# Tuning HfS2 (CdI2 type) to a chosen volume per atom by varying the biaxial strain in the (0001) plane

We want to find the biaxial strain in the (0001) plane that brings the volume per atom of HfS2 (CdI2 type) to 20.44 Å³, give or take 0.10 Å³, using PBE+D3(BJ) in VASP. Runs can be done at -3, -1.5, 0, +1.5 and +3 %, but not at any setting in between or beyond.

The first run, at 0 %, gives 21.51 Å³. Physics helps here: stretching a crystal usually gives it more volume. As the current value is too high, we move to -1.5 %. The result is 20.98 Å³. Drawing a straight line through the last two points puts the target near -3.0 %, so we run at -3 %, the closest setting available, and get 20.45 Å³. That falls close enough to 20.44 Å³, and the search is done.